Among 10 crystals of space group R-3m, find one with a Young's modulus of 55 GPa to within 10 GPa. Each candidate needs its own PBE calculation in the unnamed code. Earlier calculations give the volume per atom of each candidate. They are listed below.

```
candidate	volume per atom (Å³)
Ti2MnB6	8.34
ScNbC2	11.78
Y2ScInN4	13.48
Y2ScGaN4	12.66
Cr3AlCd2S8	19.64
Y2ScAlN4	12.35
In2SbP	25.04
Sb	31.86
Al2AsP	17.44
CsS2O6	11.53
```

Earlier work on crystals of space group R-3m helps here. In those crystals, the Young's modulus mostly falls as the volume per atom rises. So we pick candidates accordingly.

Y2ScInN4 comes first. Its Young's modulus is 247 GPa.

Too high. The next candidate should have a larger volume per atom. We take In2SbP (25.04 Å³), which gives 55 GPa.

That is the crystal we wanted. It took two runs.